### Maximum atomic spin moment among crystals that contain tungsten

Problem: find one of 11 crystals that contain tungsten with a maximum atomic spin moment of 1.257 μB, allowing 0.050 μB. Calculations use PBE in FLEUR MaX-R8.1, one candidate at a time. The crystal structures were relaxed beforehand with PBEsol. For each candidate, the density of states near the Fermi level from earlier calculations is:

| candidate | DOS within 0.2 eV of the Fermi level (states/eV per atom) |
|---|---|
| MnW (Cmmm) | 0.854 |
| MnW (R-3m) | 1.206 |
| Co3W (P6_3/mmc) | 0.735 |
| TiCo4W (F-43m) | 1.586 |
| MnWMoB2 (Cmmm) | 0.473 |
| Al5CoW2 (P4/mmm) | 0.406 |
| CoW (WC type) | 1.014 |
| TiNiCuW (F-43m) | 1.380 |
| CoW6Mo (P-6m2) | 1.240 |
| CrW3CN3 (Pm) | 0.504 |
| VW4N5 (I4/m) | 0.528 |

For crystals that contain tungsten, earlier results indicate that the maximum atomic spin moment is mostly smaller where the density of states near the Fermi level is higher. The choice of candidates follows this trend.

Start with TiCo4W. The result is 0.298 μB.

This is too low, so a crystal with a lower density of states near the Fermi level is tried next: CoW, whose density of states near the Fermi level is 1.014 states/eV per atom. It gives 0.482 μB.

The result is below target, so a lower density of states near the Fermi level is called for. CrW3CN3 has 0.504 states/eV per atom and comes out at 1.155 μB.

From the last two results, a linear estimate gives a density of states near the Fermi level of roughly 0.427 states/eV per atom. Among the candidates left, Al5CoW2 is nearest with 0.406 states/eV per atom. The result is 1.302 μB.

The result meets the target of 1.257 μB, so this is the crystal that was looked for.